# Finding the share of Se replaced by S that gives GeSe2 (Ibam) the wanted formation energy

The question is at which share of Se replaced by S the formation energy of GeSe2 (Ibam) reaches -0.2339 eV/atom, within 0.0100 eV/atom. I answered it with PBE+D3(BJ) calculations in VASP. Runs are limited to 0, 25, 50, 75 and 100 %, and no other settings are available.

The first setting tried is 75 %, which gives -0.3259 eV/atom. That's too low, and from one run there's no telling which way to go, so the second run is at 50 %. It gives -0.2757 eV/atom. A straight line through the last two runs hits the target at about 29 %. The nearest setting available is 25 %, which gives -0.2271 eV/atom. This one is inside the tolerance, which ends the search.

For reference, this table lists every run from above in the order they were done.

```
share replaced (%)  formation energy (eV/atom)
75                                     -0.3259
50                                     -0.2757
25                                     -0.2271
```